## Finding the biaxial strain in the (010) plane at which AlGaO3 (Cm) reaches a target mean nearest-neighbour distance

At what biaxial strain in the (010) plane is the mean nearest-neighbour distance of AlGaO3 (Cm) 1.8361 Å, to within 0.0020 Å? We find out with MACE-MPA-0 calculations in MACE. Runs are possible only at -3, -2, -1 and 0 %.

We start at 0 % and get 1.8412 Å.

The value so far is too high. Since stretching a crystal usually moves its atoms apart, the next run uses -1 %. It gives 1.8323 Å. The search ends without a match. The target of 1.8361 Å lies between the results for -1 % and 0 %, two neighbouring settings, yet both miss by more than the tolerance. -1 % comes closest and gives 1.8323 Å. Linear interpolation puts the target at about -0.6 %.